Adjustment of biaxial strain in the (0001) plane to reach a target density in Si3N4 (P31c)

To establish the biaxial strain in the (0001) plane that gives Si3N4 (P31c) a density of 3.177 g/cm³, within 0.007 g/cm³, a series of PBEsol calculations is run in GPAW. Calculations are available only at -3, -2, -1 and 0 %.

Initially, a run is made at 0 %. It returns 3.134 g/cm³. So far the result is too low. It is known that stretching a crystal usually lowers its density. The search therefore moves to -1 %, and the result there is 3.179 g/cm³. With this result inside the tolerance, the search is complete after two runs. By interpolation between the runs, the exact target of 3.177 g/cm³ would correspond to about -0.96 %.